Matching a wanted ionisation energy across films that contain gallium

Sought among 11 films that contain gallium: an ionisation energy of 5.3 eV, within 0.1 eV. Candidates are calculated one at a time with PBEsol+D3(BJ) in SIESTA. The structures used had been relaxed with PBEsol. The band gap of the candidates, from earlier calculations:

| candidate | crystal structure | film | band gap (eV) |
|---|---|---|---|
| GaInP2(100) | Pmn2_1 | 8.0 Å | 1.303 |
| Ga4InSb4P(010) | Cm | 8.6 Å | 0.755 |
| Ga2InSb2P(100) | I-4m2 | 4.3 Å | 0.410 |
| GaIn3N4(010) | Cm | 3.4 Å | 1.423 |
| InGaZnO4(11-20) | R3m | 6.6 Å | 1.688 |
| Ga3As2P(100) | Pmn2_1 | 7.9 Å | 1.060 |
| Al3GaInAs5(100) | Imm2 | 8.1 Å | 0.925 |
| AlGa2Sb3(100) | Imm2 | 4.3 Å | 1.198 |
| Ga2AsP(11-20) | R3m | 7.8 Å | 1.069 |
| Ga2O3(100) | C2/m | 17.9 Å | 2.125 |
| AlGaO3(11-20) | R3c | 4.9 Å | 2.025 |

The search is guided by earlier results for films that contain gallium: where the band gap is larger, the ionisation energy is mostly higher as well.

The first candidate, InGaZnO4(11-20), gives 6.4 eV.

Above the target, so a smaller band gap is tried next. Ga3As2P(100), at 1.060 eV, gives 5.0 eV.

Linear estimate: band gap of about 1.195 eV. Closest remaining candidate AlGa2Sb3(100) (1.198 eV) gives 4.8 eV.

Contrary to the rule of thumb, AlGa2Sb3(100) moved the result away from the target. Something besides band gap matters here. The search goes on. Since the result falls short, the next pick has a larger band gap: GaIn3N4(010) at 1.423 eV, yielding 5.4 eV.

Close enough to 5.3 eV, so this is the crystal sought.